## Finding the share of Se replaced by Te that gives GaAg2BSe4 (I-4) a target volume per atom

For GaAg2BSe4 (I-4), the volume per atom should come to 21.681 Å³, within 0.200 Å³. Calculations with PBEsol+D3 in SIESTA 5.4.2 determine the share of Se replaced by Te needed. Calculations are available only at the following settings: 0, 25, 50, 75 and 100 %.

We start at 75 % and obtain 24.740 Å³. The result exceeds the target. A second run at 25 %, needed to find the direction, yields 22.109 Å³. Continuing in the same direction, the run at 0 % yields 21.298 Å³. No available setting reaches the tolerance. The results for 0 % and 25 %, which are neighbours, lie on either side of the target of 21.681 Å³. Choosing the closer one gives 0 % with 21.298 Å³. On a straight line between them the target lies at about 12 %.